Using PBEsol in GPAW, we look for the pressure at which Nb (bcc) reaches a density of 9.48 g/cm³, allowing 0.03 g/cm³ either way. The available settings are 0, 5, 10 and 15 GPa, and no others can be run.

Starting at 5 GPa, we get 9.06 g/cm³.

The value so far is too low. Since pressure raises the density, the next setting to try is 15 GPa, and it gives 9.49 g/cm³.

This is close enough to the target of 9.48 g/cm³, which ends the search after two runs.

Interpolated between the runs, exactly 9.48 g/cm³ falls at about 14.77 GPa.